## Picking from crystals of three elements the crystal closest to a target shear modulus

Which of these 13 crystals of three elements has a shear modulus of 188.59 GPa, within 6.00 GPa? We find out by calculating one candidate after another with r2SCAN in the unnamed plane-wave code.

Here is the mean nearest-neighbour distance of each candidate, known from earlier calculations:

| candidate | structure | mean nearest-neighbour distance (Å) |
|---|---|---|
| PdRuGe | half-Heusler | 2.4898 |
| VRuSi | half-Heusler | 2.4610 |
| CuAgSn2 | P-3m1 | 2.6900 |
| SrCaF4 | P4/mmm | 2.4065 |
| ZnNi2Si | Heusler | 2.4356 |
| AlCd2Cu5 | I4/mmm | 2.5589 |
| Si3GeO8 | P2/m | 1.7850 |
| ZnGeP2 | P-4m2 | 2.3405 |
| Y3AlO6 | R3 | 2.0339 |
| Ti3NbN4 | Cmmm | 2.1198 |
| TiSi3O8 | P2/m | 1.7950 |
| CrBiO3 | R32 | 2.0817 |
| YAlO3 | R32 | 2.0073 |

Earlier results on crystals of three elements link the two properties. Where the mean nearest-neighbour distance is larger, the shear modulus is mostly lower, and this guides which candidate to try.

1. First candidate: Si3GeO8. Its shear modulus comes out at 202.54 GPa.
2. Too high, so we go to a larger mean nearest-neighbour distance: YAlO3 (2.0073 Å), which gives 81.25 GPa.
3. Join the last two results with a straight line and the target falls at a mean nearest-neighbour distance near 1.8106 Å. We take TiSi3O8, with 1.7950 Å, and get 190.11 GPa.

That matches the target of 188.59 GPa, so this crystal is the one, found after three runs.